**Setting the strain along [010] under uniaxial stress to get the target uniaxial stress for Ni3B (Pnma)**

To see where the uniaxial stress of Ni3B (Pnma) comes to 2.34 GPa within 0.50 GPa, I varied the strain along [010] under uniaxial stress and calculated each case with r2SCAN in VASP. Of all the settings, only -2.4, -1.2, +1.2 and +2.4 % are open to me for runs.

My first run, at -2.4 %, gave -5.74 GPa. The last result was too low, and since more stretching needs more tensile stress, -1.2 % was the sensible next setting. That run gave -2.78 GPa. The last two runs, joined by a straight line, point to about +0.9 %. I went with +1.2 %, the closest I could do, which gave 2.52 GPa. This is close enough to 2.34 GPa, and the search ended with that run.